The question was at which biaxial strain in the (0001) plane the volume per atom of YAlO3 (R-3) would come to 11.283 Å³, with a tolerance of 0.010 Å³. Calculations with PET-OMAD-S in UPET were used to answer it. Runs could be carried out only at 0, +0.5, +1 and +1.5 %.

At +1.5 %, the first calculation gave 11.437 Å³. The result was too high, and it is known that stretching a crystal usually gives it more volume. The search therefore moved to +1 %, which gave 11.360 Å³. A linear estimate from the last two runs put the target at about +0.50 %, so we ran at +0.5 %, the closest setting available. It gave 11.282 Å³. That result was close enough to 11.283 Å³, so the search stopped after three runs.